Finding the pressure that gives HfNbNi2 (P4/mmm) a chosen Fermi velocity

At which pressure does the Fermi velocity of HfNbNi2 (P4/mmm) reach 3.31 ×10⁵ m/s, within 0.01 ×10⁵ m/s? Calculations with PBE in CP2K 2026.2 answer the question. Calculations are available only at 0, 3, 6 and 9 GPa.

The first run, at 9 GPa, gives 3.46 ×10⁵ m/s.
At the first setting, which lies at the edge of the range, the value was too high. The search continues on the only side left, with 3 GPa, and the result is 3.38 ×10⁵ m/s.
A straight line through the last two runs reaches the target at about -2.2 GPa. The nearest available setting is 0 GPa, which gives 3.31 ×10⁵ m/s.
That is close enough to the target of 3.31 ×10⁵ m/s, and the search stops here.